At which biaxial strain in the (110) plane does the minimum direct gap of MgO (rock salt) reach 4.8 eV, within 0.1 eV? Calculations with WC in FLEUR are used to find out. All structures had been relaxed with r2SCAN before these calculations. Only the settings 0, +1.2, +2.4 and +3.6 % can be computed.

The search begins at +2.4 %, which gives 4.3 eV. The result lies below the target. To learn which way to move, a second run is made at +1.2 %. It gives 4.5 eV.

The last two runs, joined by a straight line, meet the target near -0.6 %. Of the available settings, 0 % is closest. It gives 4.8 eV. The target was 4.8 eV. This result is within the tolerance, so no further run is needed.